The question addressed here is which strain along [1-100] under uniaxial stress gives YScO3 (P6_3/mmc) a volume per atom of 13.84 Å³, to within 0.01 Å³. Runs are carried out with PBE in VASP 6.6.1. It should be borne in mind that the workflow permits runs at -0.8, 0, +0.8 and +1.6 % alone.

Run one is made at 0 % and gives 13.77 Å³. It is known that stretching a crystal usually gives it more volume. With the present value too low, the search therefore moves to +0.8 %, which returns 13.80 Å³. Fitting a straight line to the last two results puts the target at roughly +1.87 %. The closest setting that can be used is +1.6 %, and it gives 13.84 Å³. That lies within tolerance of the target of 13.84 Å³, and the search stops after three runs.

For reference, the runs are summarised below in the sequence in which they were made.

```
strain (%)  volume per atom (Å³)
0                          13.77
0.8                        13.80
1.6                        13.84
```